# Selecting a crystal from crystals that contain tantalum by its formation energy

This part of the report searches 13 crystals that contain tantalum for one with a formation energy of −0.73 eV/atom, within 0.10 eV/atom, and the formation energy of each candidate is calculated in turn with r2SCAN in VASP 6.6.1. Earlier calculations provide the mean nearest-neighbour distance of all the candidates, and these values are collected in the following table.

```
candidate   structure  mean nearest-neighbour distance (Å)
TaNbW2O8           Pm                                 1.98
Ta4WMoC2N4         Cm                                 2.08
Ta2O5              Cm                                 1.94
HfTiTa2Si4       Pmm2                                 2.67
Ta2RuN3         P-62m                                 2.07
ScTaAlAs         Pmmn                                 2.63
K6TaNbSe8          R3                                 2.75
Ta3Nb2C5         C2/m                                 2.23
Ta3WSi2Ge2         Pm                                 2.59
Ta2W2Si7Ge         Pm                                 2.63
Sr3HfTa2O9       Cmmm                                 2.19
Ta4BC            I422                                 2.44
TaNb2VC2           Cm                                 2.12
```

The choice of candidates was guided by earlier results for crystals that contain tantalum, which show that those with a larger mean nearest-neighbour distance mostly have a higher formation energy as well.

The search begins with Ta3WSi2Ge2, for which the calculation gives −0.10 eV/atom.

Because the last result is too high, Ta4BC was taken next, as its mean nearest-neighbour distance of 2.44 Å is smaller, and the calculation gives −0.37 eV/atom.

Drawing a straight line through the last two results, the target would be reached at a mean nearest-neighbour distance of about 2.24 Å, so the nearest remaining candidate, Ta3Nb2C5 (2.23 Å), was calculated next and gives −0.72 eV/atom.

This value is sufficiently close to the target, so this crystal is the one the search was aiming for.